# Biaxial strain in the (100) plane and the in-plane stress of As3N5 (Imm2)

Goal: find the biaxial strain in the (100) plane at which the in-plane stress of As3N5 (Imm2) reaches −2.5 GPa, within 0.4 GPa. Calculations with SevenNet-0 in SevenNet are used to answer this. Runs can be done at -2.4, -1.2, +1.2 and +2.4 % only.

A first run is made at −2.4 % and gives −3.6 GPa. With the value too low and the fact that more stretching needs more tensile stress, +1.2 % is the next setting to run. It yields 1.6 GPa. Drawing a straight line through the two latest results puts the target at about −1.6 %, so −1.2 % is used as the nearest available setting. Result: −1.6 GPa. Outcome: nothing within tolerance. Results for the neighbouring settings −2.4 % and −1.2 % lie on either side of −2.5 GPa. −1.2 % comes closest with −1.6 GPa, and a straight line between the two reaches the target at about −1.7 %.